To identify which of 9 crystals of space group Pc has a band gap of 3.588 eV within 0.090 eV, we compute the band gap of individual candidates sequentially with r2SCAN in GPAW. Prior to these calculations, all structures had been relaxed using PBEsol.

Known values of mean atomic mass for the candidates are given below.

```
candidate    mean atomic mass (u)
ScNbO4                         34
ScTaO4                         48
NaLiI2O6                       38
Nb2AsPO8                       35
Li2Ga2SO3                      29
Li2Ga2S3O                      33
TaNbP2                         84
Li2GeSnN2O2                    33
Ga4As3P                        67
```

Within crystals of space group Pc, a higher mean atomic mass has mostly been found together with a smaller band gap in previous results, and this observation informs which candidate is examined next.

The search starts with Ga4As3P, which gives 1.342 eV. This result is too low, so a crystal with a lower mean atomic mass is chosen next: Li2Ga2S3O, with a mean atomic mass of 33 u. It gives 3.547 eV. Its result meets the target of 3.588 eV, so this is the crystal that was looked for.